**Crystals that contain silicon: screening by mean nearest-neighbour distance**

This entry searches 10 crystals that contain silicon for a mean nearest-neighbour distance of 2.270 Å, allowing a deviation of 0.030 Å. Each candidate is calculated separately with LDA in VASP. The candidates, together with their known mean atomic mass, are as follows:

| candidate | mean atomic mass (u) |
|---|---|
| GaSi (NiAs type) | 48.9 |
| MoSiGe (Cm) | 65.6 |
| Ta2VMoSi8 (P4/mmm) | 61.1 |
| Ba3NbGa3Si2O14 (P321) | 43.2 |
| Mg4SiGe3N8 (P1) | 28.5 |
| SiGe (Pm) | 50.4 |
| HfNbSiGeO8 (I-4m2) | 41.7 |
| TiSiGe (C2/c) | 49.5 |
| TiSi8SnC10 (Pm) | 25.6 |
| CoNiSiGe (Pm) | 54.6 |

The selection is guided by a trend found earlier for crystals that contain silicon: those with a higher mean atomic mass tend to have a larger mean nearest-neighbour distance.

For TiSi8SnC10, the first candidate, the calculation yields 1.893 Å.

Since the value is too low, HfNbSiGeO8 is calculated next, its mean atomic mass (41.7 u) being higher. The result is 1.750 Å.

The result for HfNbSiGeO8 moved away from the target, contrary to the rule of thumb. The mean atomic mass is therefore not the only factor, and the search continues. A higher mean atomic mass is called for, as the last value was too low. For Ta2VMoSi8, with a mean atomic mass of 61.1 u, the calculation gives 2.575 Å.

Drawing a straight line through the last two points, one expects the target at a mean atomic mass of roughly 53.9 u. CoNiSiGe, with 54.6 u, lies nearest to this and yields 2.266 Å.

This crystal therefore meets the requirement, and the search ends.